The question is which of 15 crystals that contain cadmium reaches a transverse speed of sound of 2.188 km/s, within 0.060 km/s. I compute the candidates one by one with PET-MAD-S 1.6 in UPET. Each candidate's mean atomic mass is known beforehand and appears below.

```
candidate,mean atomic mass (u)
Cd6TeSe3S2 (P3m1),91.9
ZnCdPb2As4 (I-4),111.5
AlGa2Cd3Bi3Te3 (Cc),126.1
Y3CdN (Pm-3m),78.6
ZnCd3Te3Se (R3m),108.0
CdSi4 (Fmmm),45.0
HfZnCdPd (Pmmm),115.7
Zn2CdBr4F2 (I4/mmm),66.8
ZnCdAsI (R3m),94.9
Cd5Te2SeS2 (R3m),96.0
ZnCdCu4Ge2Te8 (C2),99.9
Cd2P2O7 (C2/m),36.3
ZnCdSn2As4 (I-4),89.4
MgCdSi2As4 (I-4),61.6
Cd4SeS3 (P3m1),78.1
```

Among crystals that contain cadmium, those with a higher mean atomic mass have mostly shown a lower transverse speed of sound in earlier results. I relied on this when selecting candidates.

1. MgCdSi2As4 comes first, and its transverse speed of sound is 2.743 km/s.
2. To bring the value down, I pick ZnCdSn2As4, with a higher mean atomic mass (89.4 u), and get 2.208 km/s.

It matches the target of 2.188 km/s, so the search ends with this crystal.